The task is to find which of 15 crystals that contain vanadium has a formation energy of -0.259 eV/atom, within 0.060 eV/atom. The formation energy is calculated one candidate at a time with r2SCAN in the unnamed plane-wave code.

Here is the mean nearest-neighbour distance of each candidate, taken from earlier calculations:

| candidate | mean nearest-neighbour distance (Å) |
|---|---|
| V4Fe4BiAs3 (P-43m) | 2.39 |
| NbVIr2O8 (Immm) | 1.97 |
| VSi (Cmmm) | 2.47 |
| V3N (P6_322) | 1.96 |
| V6SiSn (Pm-3) | 2.36 |
| VRe (CsCl type) | 2.62 |
| TiV2MoN4 (P3m1) | 2.09 |
| ZrV2C3 (I4/mmm) | 2.05 |
| Zr2V2ReW (C2/m) | 2.77 |
| Ti2NbVN4 (Cmmm) | 2.10 |
| HfVB2 (P4/mmm) | 2.27 |
| Ti2VPt (Heusler) | 2.70 |
| Nb3VN4 (Pmm2) | 2.15 |
| Nb4V2C3 (C2/m) | 2.12 |
| NbVSi (P3m1) | 2.45 |

A helpful pattern from earlier work on crystals that contain vanadium is that those with a larger mean nearest-neighbour distance mostly have a higher formation energy. We can use that to decide which candidate to try. For the first run I took Ti2NbVN4, and the result is -1.532 eV/atom. The result is below the target. I therefore moved to a crystal with a larger mean nearest-neighbour distance, namely Zr2V2ReW (2.77 Å), which gives -0.261 eV/atom. That is close enough to -0.259 eV/atom, so the search stops with this crystal.